For CdS (wurtzite), the aim is a transverse strain of 0.33 %, within 0.07 %. The strain along [0001] under uniaxial stress is varied, and each setting is calculated with PBEsol in VASP. Calculations are available only at -2, -1, +1 and +2 %.

The first setting tried is -2 %. It gives 0.67 %. So far the value is too high. The relevant fact is that a crystal that is stretched in one direction usually shrinks across it. Accordingly, -1 % is tried next. Its result is 0.33 %. This lies within the tolerance of the target, and the search ends.